A search among crystals of space group R3m that contain phosphorus for a prescribed mean nearest-neighbour distance

Among 12 crystals of space group R3m that contain phosphorus, one with a mean nearest-neighbour distance within 0.0100 Å of 2.4224 Å is sought. Calculations are performed with PBEsol in VASP for a single candidate at a time.

Known values of the mean atomic mass are listed for each candidate in the table below.

<table>
<tr><th>candidate</th><th>mean atomic mass (u)</th></tr>
<tr><td>Ga4As2PN</td><td>59.21</td></tr>
<tr><td>Al5AsP4</td><td>33.37</td></tr>
<tr><td>Ga4InSb3P2</td><td>82.09</td></tr>
<tr><td>AlIn4AsP4</td><td>68.51</td></tr>
<tr><td>AlGaIn2P4</td><td>56.28</td></tr>
<tr><td>In5SbAs2P2</td><td>90.77</td></tr>
<tr><td>KTiPBr</td><td>49.46</td></tr>
<tr><td>In7Sb2As4P</td><td>98.42</td></tr>
<tr><td>AlGa4Sb3P2</td><td>73.31</td></tr>
<tr><td>Ga2In3AsP4</td><td>68.27</td></tr>
<tr><td>Al3Ga2As3P2</td><td>50.71</td></tr>
<tr><td>AlIn3P4</td><td>61.92</td></tr>
</table>

Since earlier results for crystals of space group R3m that contain phosphorus show a larger mean nearest-neighbour distance mostly where the mean atomic mass is higher, the candidates are chosen with this in view.

The first calculation, for AlGa4Sb3P2, gives 2.4745 Å.

This is too high, so a crystal with a lower mean atomic mass is taken next. The choice is Ga2In3AsP4, with a mean atomic mass of 68.27 u, and it gives 2.4389 Å.

As the result exceeds the target, the next candidate should have a lower mean atomic mass. AlIn3P4, at 61.92 u, is chosen and yields 2.4720 Å.

Contrary to expectation, the result for AlIn3P4 moves away from the target. Since the mean atomic mass does not account for everything, the search is continued. As the result exceeds the target, the next candidate should have a lower mean atomic mass. AlGaIn2P4, at 56.28 u, is chosen and yields 2.4180 Å.

The search among the crystals is therefore complete, with this crystal meeting the target of 2.4224 Å.